### Selection of crystals that contain silicon by minimum direct gap

The question was which of 9 crystals that contain silicon had a minimum direct gap of 2.27 eV, within 0.20 eV. It was answered by rSCAN calculations in GPAW, one candidate after another. The crystal structures had been relaxed with PBEsol before these calculations.

The mean atomic mass was available for all candidates before the search and is shown in the following table.

```
candidate  structure  mean atomic mass (u)
Fe4Si3Ge          R3                    48
ZrSiC2           R3m                    36
TiSiC2        P6_3mc                    25
SiGe            P3m1                    50
YScSi2O7          C2                    27
SiGe           P-6m2                    50
HfSiGeO6          P2                    42
SiGeSn2O8       Cmmm                    39
TiSiO4          Cmmm                    23
```

The choice of the next candidate was guided by earlier results for crystals that contain silicon: in these, a higher mean atomic mass was mostly found together with a smaller minimum direct gap.

The search began with YScSi2O7, whose minimum direct gap came out as 5.52 eV.

Being too high, this pointed to a crystal with a higher mean atomic mass. The choice was Fe4Si3Ge, with 48 u, and it gave 0.29 eV.

A linear estimate from the last two results placed the target near a mean atomic mass of 40 u. The closest remaining candidate was SiGeSn2O8, at 39 u, which gave 2.13 eV.

This crystal met the target of 2.27 eV and was therefore the one sought.